**Finding a wanted band gap among crystals that contain gallium**

I used PBEsol in Quantum ESPRESSO 7.5 to find which of 10 crystals that contain gallium reaches a band gap of 2.295 eV. The tolerance was 0.090 eV, and each run covered one candidate. From earlier calculations we have the formation energy for each candidate:

| candidate | formation energy (eV/atom) |
|---|---|
| AlGa3Sb2As2 (P-4m2) | -0.19 |
| ScAl6Ga4InN12 (P1) | -1.07 |
| ScAlGa2O6 (P4/mmm) | -1.55 |
| Al2GaIn2N5 (R3m) | -0.63 |
| Ga2InSb3 (P3m1) | -0.09 |
| GaIn3Sb4 (Cm) | -0.08 |
| GaInHgS4 (P2) | -0.52 |
| VGaO4 (C2/m) | -2.18 |
| AlGa4B3As4N4 (P3m1) | -0.23 |
| Ta3Ga2 (P4/mbm) | -0.32 |

Earlier results for crystals that contain gallium show that those with a higher formation energy mostly have a smaller band gap. I used that to choose among the candidates.

The first candidate is ScAlGa2O6. Its band gap comes out as 0.000 eV. The value is too low. Next came VGaO4, with a lower formation energy of -2.18 eV/atom. That gives 2.250 eV. That matches the target of 2.295 eV. The search ends with this crystal, after two runs.